At what pressure does ZrO2 (P2_1/c) reach a density of 5.911 g/cm³, to within 0.020 g/cm³? To find out, we run rigid-ion Morse calculations in LAMMPS 22 Jul 2025 at several settings. Calculations are possible at 0, 4, 8, 12 and 16 GPa, and at no other settings.

The first run, at 0 GPa, gives 5.781 g/cm³.
The result so far is too low. Since pressure raises the density, the next run moves to 8 GPa, which gives 6.020 g/cm³.
From the last two runs, a linear estimate lands at about 4.4 GPa. The closest setting we have is 4 GPa. There the value is 5.909 g/cm³.
The result falls within the tolerance, which completes the search.

The runs described above are collected below in the order they were made.

```
pressure (GPa)  density (g/cm³)
0                         5.781
8                         6.020
4                         5.909
```